Finding the pressure at which SnS2 (CdI2 type) has a desired lattice parameter c

The aim was to find the pressure at which SnS2 (CdI2 type) attained a lattice parameter c of 5.700 Å within 0.010 Å. Calculations were performed with PBE+D3(BJ) in Quantum ESPRESSO. Only the settings 0, 0.5, 1 and 1.5 GPa were available for the calculations.

The starting point was 0 GPa, with a result of 5.780 Å. The next step followed from the fact that pressure usually shortens the lattice parameters. Given that the value so far was too high, 1 GPa was evaluated and produced 5.642 Å. A straight line through the last two runs reached the target at about 0.58 GPa. The nearest available setting, 0.5 GPa, gave 5.706 Å. This value fell within the tolerance, so the search was concluded after three runs.

All runs described above are listed below in the order in which they were carried out.

```
pressure (GPa)  c (Å)
0               5.780
1               5.642
0.5             5.706
```